### Finding the share of Mo replaced by W that gives AlMo3 (Immm) a chosen volume per atom

For AlMo3 (Immm), the question is which share of Mo replaced by W brings the volume per atom to 15.40 Å³ within 0.01 Å³. Calculations with r2SCAN in VASP 6.6.1 were used to find out. It should be said that runs could only be carried out at 0, 33.3, 66.7 and 100 %, and no intermediate settings were considered.

At 100 %, the first calculation gives 15.59 Å³.
The first run used the setting at one end of the available range, and the value it gave was too high. This meant that only the settings on one side of it were left to try, so the next run used 66.7 %, which gave 15.52 Å³.
A linear estimate from the last two runs puts the target at roughly 10 %, so the next run was at 0 %, the closest setting available. It gives 15.40 Å³.
This is within the tolerance, so the search ended here.